Screening single layers that contain selenium for a target ionisation energy

We searched among 8 single layers that contain selenium for one with an ionisation energy of 6.2 eV, within 0.1 eV, calculating the ionisation energy with r2SCAN in GPAW 26.7.0 for one candidate at a time. The crystal structures used in these calculations had been relaxed beforehand with rev-vdW-DF2.

For each candidate, the band gap obtained in earlier calculations is given in the table below.

\begin{tabular}{lr}
\hline
candidate & band gap (eV) \\
\hline
Ge2TeSe & 0.6 \\
Pb2TeSe & 1.1 \\
GaSe & 2.5 \\
WMoTe2Se2 & 1.4 \\
PtSe2 & 1.5 \\
Ge2SeS & 1.5 \\
WSe2 & 1.7 \\
Ge4Se3S & 1.4 \\
\hline
\end{tabular}

Since earlier results for single layers that contain selenium show that a higher ionisation energy is mostly found where the band gap is larger, the search was directed accordingly. The search started with WSe2, whose ionisation energy comes out as 5.3 eV. As the value lies below the target, the search continued with GaSe, which has a larger band gap of 2.5 eV and gives 6.1 eV. Its value matches the target of 6.2 eV within the tolerance, so this is the crystal that was sought.